Finding the biaxial strain in the (0001) plane that gives NbMnSi (P-62m) a target strain normal to the plane

The goal is the biaxial strain in the (0001) plane that brings the strain normal to the plane of NbMnSi (P-62m) to -3.2 %, within 0.4 %. We calculate with PBEsol in VASP. For this question, the data set offers runs at -3, -1.5, +1.5 and +3 % and nowhere else.

At +1.5 %, the first calculation yields -1.9 %. So far the result is too high. Because a crystal that is stretched in a plane usually gets thinner across it, the next run uses +3 % and obtains -4.0 %. The search ends without a match. The target of -3.2 % lies between the results for the neighbouring settings +1.5 % and +3 %, yet both miss the tolerance. Of the two, +3 % comes closest with -4.0 %. Linear interpolation puts the target at roughly +2.4 %.